To find the biaxial strain in the (001) plane that brings the density of Ag2PbO2 (C2/c) to 8.26 g/cm³ (within 0.02 g/cm³), I ran a series of CHGNet 0.3.0 calculations with the chgnet package. You can't pick an arbitrary value here. Runs are possible only at -4.5, -3, -1.5 and 0 %.

The first run, at 0 %, gives 8.16 g/cm³.

The value so far is too low. Since stretching a crystal usually lowers its density, the next setting to try is -3 %, and that gives 8.37 g/cm³.

From the last two results, a straight line hits the target at roughly -1.4 %. The nearest setting, -1.5 %, gives 8.26 g/cm³.

That is within the tolerance, so the search stops here.